The question was which of 15 crystals of three elements had a mean nearest-neighbour distance of 2.316 Å, within 0.040 Å. We calculated the mean nearest-neighbour distance one candidate at a time, with SevenNet-l3i5 in SevenNet. We already had the mean atomic mass for each candidate, as the table below shows.

```
candidate         structure  mean atomic mass (u)
KBiO3      cubic perovskite                    59
VMoN2                 P-3m1                    44
Cu4Ag3Pt                R3m                    97
ScBiO3                 P3m1                    60
SrMg2N2                P4mm                    33
Lu4Ti3O12               R-3                    54
EuMg2Bi2              P-3m1                   124
LiInO2               P4/mmm                    38
Ba4As2O              I4/mmm                   102
Co6HgSn                R-3m                    84
CoAuSi2              Pmn2_1                    78
MnCrO4                 Cmmm                    28
In3As2P                P3m1                    88
In8CdPd                C222                   114
In2SbN                 P3m1                    91
```

Among crystals of three elements, earlier results showed a higher mean atomic mass mostly going with a larger mean nearest-neighbour distance, and that guided which candidate we picked.

The first candidate was ScBiO3, and its mean nearest-neighbour distance came out as 2.232 Å.

With the result below the target, we chose CoAuSi2, which had a higher mean atomic mass at 78 u, and got 2.307 Å.

So this crystal was the one, and the search ended.